Goal of this workflow: a volume per atom of 18.9 Å³ (within 0.2 Å³) for Li6VCl8 (Fm-3m), reached by adjusting the share of Cl replaced by Br. Each run is an r2SCAN calculation in VASP 6.6.1. The settings available for a run are 0, 25, 50, 87.5 and 100 %, and nothing in between.

To begin, we calculate at 100 %. The result is 21.6 Å³.

With the first run at the end of the range already too high, every remaining candidate lies on one side. The workflow picks 87.5 % and obtains 21.2 Å³.

The last two results, joined by a straight line, point to about 16 %. Running at the nearest available setting, 25 %, gives 18.9 Å³.

This is within the tolerance of the target, so the search stops here.